Finding the biaxial strain in the (11-20) plane that gives Ga6InAs7 (R3m) a set volume per atom

We sought the biaxial strain in the (11-20) plane at which the volume per atom of Ga6InAs7 (R3m) reached 23.5 Å³ to within 0.1 Å³, using PET-MAD-S 1.6+D3(BJ) calculations in UPET. Only the settings -1.6, -0.8, 0, +0.8 and +1.6 % were accessible to the calculations.

At 0 %, the first result was 23.2 Å³.

+1.6 % came next and gave 23.8 Å³. It was chosen because the value had been too low and stretching a crystal usually gives it more volume.

A linear estimate from the last two runs put the target near +0.80 %, so we ran at +0.8 %, the closest setting available. It gave 23.5 Å³.

It was within the tolerance, so the search stopped there.